In this example we had 14 crystals that contain oxygen and wanted to find one with a band gap of 1.868 eV, within 0.100 eV. We calculated the band gap with PBEsol in VASP 6.6.1, one candidate at a time.

Earlier calculations had given us the formation energy for each candidate. The table below lists them.

<table>
<tr><th>candidate</th><th>formation energy (eV/atom)</th></tr>
<tr><td>ZrSn2Pb3O9 (P4mm)</td><td>−1.8453</td></tr>
<tr><td>K2SrSb2O7 (I4/mmm)</td><td>−1.9235</td></tr>
<tr><td>AgPO3 (R-3)</td><td>−1.4616</td></tr>
<tr><td>WPb2O5 (C2/m)</td><td>−1.7408</td></tr>
<tr><td>Ti2ZnCdO6 (R3)</td><td>−2.4180</td></tr>
<tr><td>Cd2FeAgO4 (P2/m)</td><td>−0.7966</td></tr>
<tr><td>MnGa4FeO8 (F-43m)</td><td>−1.7317</td></tr>
<tr><td>Ba2Zr3SnO9 (P4/mmm)</td><td>−3.0875</td></tr>
<tr><td>KLaSi2O6 (Pmn2_1)</td><td>−2.6111</td></tr>
<tr><td>W2MoO9 (Cmmm)</td><td>−2.1103</td></tr>
<tr><td>TiCO4 (P6_3mc)</td><td>−2.0581</td></tr>
<tr><td>Li4Nb4SO7 (Cm)</td><td>−2.3239</td></tr>
<tr><td>Cs2Al2As2O7 (Imm2)</td><td>−2.1892</td></tr>
<tr><td>BaAl2B2O7 (R32)</td><td>−2.9066</td></tr>
</table>

We used a trend seen in earlier results for crystals that contain oxygen: those with a higher formation energy mostly had a smaller band gap. This guided which candidate we picked.

The search started with Cd2FeAgO4. The calculation gave 0.000 eV.

Since the value was too low, the next candidate needed a lower formation energy. We took AgPO3 (−1.4616 eV/atom), which gave 1.163 eV.

From a linear estimate through the last two points, the target lay near a formation energy of −1.8647 eV/atom. The nearest candidate left was ZrSn2Pb3O9, with −1.8453 eV/atom. Its result was 1.856 eV.

ZrSn2Pb3O9 met the target with 1.856 eV. This took three runs in total.